Goal: find the strain along [010] under uniaxial stress that gives Si7GeSn4 (Cm) a volume per atom of 24.855 Å³, to within 0.020 Å³. Method: PBEsol in VASP. The setting is limited to a fixed set. It can take -2, -1, 0, +1 and +2 %, and nothing in between.

We start at 0 %. The result is 24.644 Å³. The value so far is too low. Since stretching a crystal usually gives it more volume, the next setting is +2 %. It gives 24.859 Å³. This is within the tolerance. The search ends after two runs. Interpolated between runs: 24.855 Å³ at about +1.96 %.